At which biaxial strain in its plane does the film height of In4Se3S (single layer) reach 5.27 Å, within 0.01 Å? We answer this with a series of r2SCAN calculations in GPAW. Only the settings 0, +0.8, +1.6 and +2.4 % were available for the calculations, and any answer must be drawn from them.

At 0 %, the initial run gives 5.37 Å. With the first run at a limit of the range and its value too high, the search could move in one direction only. It turned next to +1.6 %, and the result was 5.31 Å. Following a linear estimate of about +2.67 % from the last two runs, we take the closest available setting, +2.4 %, which gives 5.27 Å. This meets the target of 5.27 Å within the tolerance, and the search stops.